Matching a target effective electron mass within a set of crystals of four elements

Among 9 crystals of four elements, we look for an effective electron mass of 0.8 mₑ, give or take 0.1 mₑ. The candidates are calculated one after another using WC in SIESTA. Earlier calculations give the band gap of each candidate, listed below.

| candidate | structure | band gap (eV) |
|---|---|---|
| ZrTiGe2O6 | I4mm | 1.505 |
| InCdS2Cl | P2/m | 0.655 |
| ZrTi2SnO8 | I-4 | 2.123 |
| Ba2ZnWO6 | Fm-3m | 2.962 |
| BaZr2SnO6 | Pmm2 | 2.879 |
| ScZn2Al3O8 | R-3m | 3.655 |
| Ba2SrCaO8 | Immm | 2.564 |
| AlGa3In2N6 | P31m | 1.222 |
| HfTiPb2O6 | P4/mmm | 1.654 |

Among crystals of four elements, a larger band gap has mostly gone with a larger effective electron mass in earlier results, which helps us decide what to try. For ZrTi2SnO8, the first candidate, we obtain 1.1 mₑ. That is too high, so the next candidate should have a smaller band gap: ZrTiGe2O6, with 1.505 eV. It gives 0.4 mₑ. Linear estimate from the last two results: a band gap of about 1.858 eV. The nearest remaining candidate is HfTiPb2O6, with 1.654 eV, and it gives 0.7 mₑ. This is close enough, so the search ends with this crystal after three runs.